Among 16 crystals that contain aluminium, a crystal with a cohesive energy of 3.439 eV/atom, within 0.090 eV/atom, is sought. Calculations with AFQMC in the unnamed code are carried out for one candidate after another. The geometries were taken from an earlier relaxation with r2SCAN. For all candidates, the mean atomic mass is known beforehand. The values are listed below.

```
candidate    structure  mean atomic mass (u)
AlSbO3             R3m                 39.35
Al6AsN5           P31m                 25.57
AlBiO3             R3c                 56.79
AlN                R3m                 20.49
AlP           wurtzite                 28.98
AlAs          wurtzite                 50.95
AlSb          wurtzite                 74.37
AlN           wurtzite                 20.49
AlSb          P4_2/mnm                 74.37
LiAlO2        P4_12_12                 16.48
AlN        zinc blende                 20.49
Al3InN4          P-43m                 31.47
GaAlN2          Pmc2_1                 31.18
Al3InP4           Amm2                 39.96
AlP           P4_2/mnm                 28.98
ZnAlPSe            R3m                 50.58
```

A trend known from earlier results for crystals that contain aluminium was used: a higher mean atomic mass mostly goes with a lower cohesive energy.

The search begins with AlSbO3, which gives 5.219 eV/atom. Since the value is too high, a candidate with a higher mean atomic mass is chosen. AlSb (wurtzite) (74.37 u) gives 3.490 eV/atom. The target of 3.439 eV/atom is matched within the tolerance by this crystal, and the search was closed after two runs.